Our task is to find the thickness of a film with (110) faces at which MgSiN2 (I-42d) has a band gap of 2.51 eV, within 0.03 eV. We shall do this by running PW91 calculations in Quantum ESPRESSO 7.5. Before these calculations, the crystal structures were relaxed with a different method, PBE. Only the following settings are available for the runs: 4.9, 6.5, 8.2 and 9.8 Å.

A first run at 9.8 Å returns 2.60 eV. Our first run sat at one end of the range of settings, and the value it gave was too high. The only way forward is towards the other end, so we try 6.5 Å next and obtain 2.33 eV.

With the target bracketed by 6.5 Å and 9.8 Å, the next setting is 8.2 Å, which gives 2.50 eV. This is within the tolerance, so the search ends here.